Screening crystals of three elements for a chosen value of the density

To find which of 9 crystals of three elements reaches a density of 7.42 g/cm³ within 0.30 g/cm³, the candidates are calculated one by one with SOGGA in VASP. For all candidates, the known mean atomic mass is given in the following table.

<table>
<tr><th>candidate</th><th>mean atomic mass (u)</th></tr>
<tr><td>AgSi2P3 (Cm)</td><td>42.8</td></tr>
<tr><td>TiPdGe (P-62m)</td><td>75.6</td></tr>
<tr><td>CaCuBi (Pnma)</td><td>104.2</td></tr>
<tr><td>Y3AlO6 (R3)</td><td>39.0</td></tr>
<tr><td>MnAl2Re3 (Amm2)</td><td>111.3</td></tr>
<tr><td>Pb3Te2Se (P-3m1)</td><td>159.3</td></tr>
<tr><td>SrTiO3 (cubic perovskite)</td><td>36.7</td></tr>
<tr><td>Ti2Co3Ir3 (R-3m)</td><td>106.1</td></tr>
<tr><td>TiTaSi4 (F222)</td><td>56.9</td></tr>
</table>

Among crystals of three elements, a higher mean atomic mass has mostly gone with a higher density in earlier results, and the choice of candidates follows this.

With AgSi2P3 as the first candidate, the result is 3.77 g/cm³. Since the value is too low, a crystal with a higher mean atomic mass is chosen next. This is CaCuBi, with 104.2 u, and it gives 7.59 g/cm³. The tolerance is satisfied, which identifies this crystal as the one the search was looking for.